Setting the volume per atom of BaZr2PbO6 (I4mm) by adjustment of biaxial strain in the (001) plane

The task is to determine the biaxial strain in the (001) plane at which the volume per atom of BaZr2PbO6 (I4mm) reaches 14.720 Å³, within 0.030 Å³. This is addressed by calculations with PET-OMAD-S in UPET. Calculations are available only at the following settings: -1.6, -0.8, 0, +0.8 and +1.6 %.

A first calculation at 0 % yields 14.559 Å³.

With the result too low, the next setting is chosen on the side indicated by physics: stretching a crystal usually gives it more volume. The run at +0.8 % returns 14.708 Å³. This meets the tolerance, and the search is complete after two runs.